The aim is to identify which of 12 crystals that contain oxygen has a mean nearest-neighbour distance of 2.1743 Å, to within 0.0200 Å. The mean nearest-neighbour distance is calculated with SevenNet-0 in SevenNet 0.13.0, one candidate at a time.

The mean atomic mass of each candidate is already known and is listed in the following table.

| candidate | structure | mean atomic mass (u) |
|---|---|---|
| Sr2CrPbO6 | Fm-3m | 53.04 |
| Si2GeSnO8 | Pmmm | 31.29 |
| CoAgO2 | R-3m | 49.70 |
| Al2SiO5 | Cmcm | 20.26 |
| Ba2Nb3PbO9 | P4/mmm | 60.30 |
| ZrRuPb2O6 | Pmm2 | 70.27 |
| KHf2InO6 | P4/mmm | 60.69 |
| Pr2TiAlO6 | R-3 | 45.27 |
| Pb2TeO | R-3m | 139.50 |
| NaLiI6O16 | P-4 | 43.64 |
| SrPbO3 | I4/mcm | 68.56 |
| GdYIn2O6 | Cm | 57.18 |

Earlier results for crystals that contain oxygen show that those with a higher mean atomic mass mostly also have a larger mean nearest-neighbour distance. This tendency guides the choice of candidates here.

Starting with Al2SiO5, the calculated mean nearest-neighbour distance is 1.7927 Å. This value is too low, so a crystal with a higher mean atomic mass is considered next: KHf2InO6, whose mean atomic mass is 60.69 u. It gives 2.2085 Å. Linear estimation from the two latest results indicates a mean atomic mass of about 57.36 u. Of those remaining, GdYIn2O6 (57.18 u) is the nearest, and it gives 2.1672 Å. The result matches the target of 2.1743 Å within the tolerance, so this crystal is identified as the one sought.